**Which biaxial strain in its plane gives Sb2Te3 (single layer) the wanted ionisation energy**

I search for the biaxial strain in its plane at which the ionisation energy of Sb2Te3 (single layer) comes to 5.062 eV, accepting a deviation of 0.008 eV. Each run is a PBE calculation in VASP 6.6.1. For the calculations, I am limited to -0.5, 0, +0.5 and +1 %.

Starting at -0.5 %, I get 4.993 eV.

I began with the setting at the end of the range. The value there is too low, so the remaining candidates all lie on one side, and I continue with 0 %, which gives 5.023 eV.

From the last two points, a straight line gives roughly +0.65 %. The closest setting I can use is +0.5 %, and it gives 5.042 eV.

A linear estimate from the last two runs puts the target at about +1.03 %. I use the nearest setting, +1 %, and obtain 5.084 eV.

Since +0.5 % and +1 % are adjacent settings whose results straddle the target of 5.062 eV, and both fall outside the tolerance, no setting succeeds. I report +0.5 % as the closest, with 5.042 eV, and an interpolated estimate of about +0.74 %.